## Tuning the lattice parameter c of AgSiB (P6_3/mmc) by pressure

Question: at which pressure does the lattice parameter c of AgSiB (P6_3/mmc) reach 8.0682 Å, within 0.0200 Å? Calculations with optB86b-vdW in VASP 6.6.1 are used to answer it. Only the following settings can be checked: 0, 2.5, 5, 7.5 and 10 GPa.

A first calculation at 0 GPa returns 8.2925 Å.

The value so far is too high. Since pressure usually shortens the lattice parameters, the next run moves to 2.5 GPa, which gives 8.1740 Å.

The next setting comes from a straight line through the last two runs, which hits the target at roughly 4.7 GPa. Nearest available is 5 GPa, with 8.0695 Å.

The result meets the target (8.0682 Å) within tolerance. Search complete.